I want to know at which biaxial strain in the (0001) plane the c-axis lattice thermal conductivity at 300 K of GaAlN2 (P3m1) reaches 109.05 W/(m K), within 2.00 W/(m K). I answer this with PET-OMAD-S calculations in UPET 0.3.1. The available runs cover 0, +1, +2 and +3 % and nothing in between.

The first run, at +2 %, gives 96.20 W/(m K). Since the result is too low and one point gives no direction, I add a run at 0 %. It gives 116.88 W/(m K). A straight line through the last two runs reaches the target at about +0.8 %. The nearest setting available is +1 %, which gives 108.19 W/(m K). That is close enough, so no further runs were needed.